Search among crystals that contain iodine for a wanted minimum direct gap

Target minimum direct gap 1.0 eV, tolerance 0.2 eV, among 11 crystals that contain iodine. Calculations one candidate at a time, G0W0@PBE in ABINIT. The crystal structures were relaxed beforehand with PBE.

The mean atomic mass is already known for each candidate:

```
candidate  structure  mean atomic mass (u)
CsGeI2Br        Pmmm                   108
GePbI4          C2/m                   131
CsSnI2Cl        Pmmm                   108
RbKIBr        P4/mmm                    83
K2IBr         P4/mmm                    71
LiI        rock salt                    67
Na3I2Br        P-3m1                    67
RbSnIBr2      P4/mmm                    98
KTlI2         P4/mmm                   124
LiI         wurtzite                    67
Sr2H3I         P-3m1                    51
```

The choice of candidate relies on earlier results for crystals that contain iodine, in which a higher mean atomic mass mostly came with a smaller minimum direct gap. Starting with Sr2H3I, the minimum direct gap comes out as 4.2 eV. A higher mean atomic mass should lower the result. Candidate RbSnIBr2 (98 u) gives 0.9 eV. This crystal meets the target within tolerance, found after two runs. End of search.